### Searching crystals that contain scandium for a chosen volume per atom

The task is to find, among 16 crystals that contain scandium, one with a volume per atom of 14.692 Å³, give or take 0.300 Å³. Each candidate is calculated in turn with PBEsol in VASP 6.6.1.

The following table lists the known mean atomic mass of each candidate:

```
candidate          mean atomic mass (u)
ScCdCuO3 (P3m1)                   44.82
ScInNi2 (Heusler)                 69.29
BaSrScNbO6 (R3)                   45.88
Sc2CdO4 (spinel)                  38.05
ScVCd2O6 (P4/mmm)                 41.67
Ba3Sc2O6 (I4/mmm)                 54.35
ScTi2AgO6 (I-42m)                 34.46
ScCo3Rh3P4 (Pm)                   59.49
Sc2AlGaN4 (C2/m)                  30.33
LuScMn2O6 (P-3m1)                 42.58
Sc2Ga (P6_3/mmc)                  53.21
Sc5In2N7 (C2/m)                   39.46
ScNb3 (P2/m)                      80.92
LiScO2 (P4_12_12)                 20.97
ScVH2 (Pmmm)                      24.48
LaSc2Ga3N6 (P3m1)                 43.50
```

Past calculations on crystals that contain scandium point to a trend. A higher mean atomic mass mostly comes with a larger volume per atom. This guides the choice of candidates.

1. The first calculation is for ScVCd2O6. It yields 11.755 Å³.
2. That is too low, so the next candidate should have a higher mean atomic mass. The choice is ScCo3Rh3P4, whose mean atomic mass is 59.49 u. It gives 12.414 Å³.
3. The result is too low. The next pick is ScInNi2, with a higher mean atomic mass of 69.29 u. It returns 14.798 Å³.

The result falls within the tolerance. This is the crystal the search set out to find.